**Finding the pressure at which SrZrTi2O6 (P4/mmm) attains a chosen volume per atom**

The aim here is to find at which pressure the volume per atom of SrZrTi2O6 (P4/mmm) comes to 11.07 Å³, within 0.03 Å³. I answer this with MACE-MPA-0 calculations in MACE 0.3.16. Calculations can be carried out only at the following settings: 0, 4, 8, 12 and 16 GPa.

The first run, at 12 GPa, gave 11.18 Å³.

It is known that pressure lowers the volume per atom. As my value so far was too high, I moved to 16 GPa, where the calculation gave 11.01 Å³.

For the adjacent settings 12 GPa and 16 GPa, the results enclose 11.07 Å³ but remain outside the tolerance. I found the closest agreement for 16 GPa, with 11.01 Å³. Linear interpolation between 12 GPa and 16 GPa suggests that the target corresponds to about 14.6 GPa.